## Selecting among crystals that contain gallium by their maximum zone-centre phonon frequency without LO shift

Among 11 crystals that contain gallium, we look for one with a maximum zone-centre phonon frequency without LO shift of 404 cm⁻¹, within 10 cm⁻¹, calculating the maximum zone-centre phonon frequency without LO shift with PET-OMat-S in UPET 0.3.1 for one candidate at a time.

We start from the bulk modulus values of the candidates, which earlier calculations have already provided.

| candidate | structure | bulk modulus (GPa) |
|---|---|---|
| Sc7GaN8 | R-3m | 197 |
| Ga2SiS | I-42d | 60 |
| AlGaInSb3 | Pmm2 | 42 |
| Zr2GaSi3 | C2/m | 114 |
| GaInAs2 | R3m | 51 |
| Sr2Al5Ga3 | P2 | 52 |
| AlGaNiPd | P4mm | 144 |
| Ga4B3Sb7 | R3m | 58 |
| Ga2In2SbAs3 | Pm | 49 |
| GaIn4Bi2P3 | Imm2 | 44 |
| Ga2In3P5 | R3m | 64 |

Earlier results for crystals that contain gallium show that those with a higher bulk modulus mostly have a higher maximum zone-centre phonon frequency without LO shift, and we use this to guide the choice among them.

The first candidate is AlGaInSb3, with a maximum zone-centre phonon frequency without LO shift of 317 cm⁻¹. This is too low, so we turn to a crystal with a higher bulk modulus: Ga2SiS, whose bulk modulus is 60 GPa. It gives 399 cm⁻¹. That result lies within the tolerance, which makes this crystal the one sought. The search took two runs in total.